The question here is which share of Pt replaced by Pd brings the Young's modulus of CoNiPt2 (Cmmm) to 192.91 GPa within 2.00 GPa. It is answered with PET-OMat-S calculations in UPET. The choice is limited to 25, 50, 75 and 100 %, because runs were possible only at these settings.

The first run, at 75 %, gives 206.14 GPa. Because the value is too high and one run gives no direction, a second calculation is done at 25 %. The result is 230.20 GPa. The value moved further from the target, so 100 %, on the opposite side, is tried next and gives 193.61 GPa. The difference from the target is within the tolerance, and the search was complete after three runs.